### Finding the strain along [010] under uniaxial stress that gives Pb3TeSe2 (Immm) a chosen mean nearest-neighbour distance

At which strain along [010] under uniaxial stress does the mean nearest-neighbour distance of Pb3TeSe2 (Immm) reach 3.112 Å, within 0.001 Å? Calculations with PBE in VASP answer this. Calculations are available only at the following settings: -2.4, -1.6, -0.8 and 0 %.

Our starting point is 0 %, which gives 3.118 Å.

The value so far is too high. Since stretching a crystal usually moves its atoms apart, the next setting should lie on the side this indicates, so we try −1.6 %. It gives 3.112 Å.

The result lies within the tolerance, so no further runs are needed.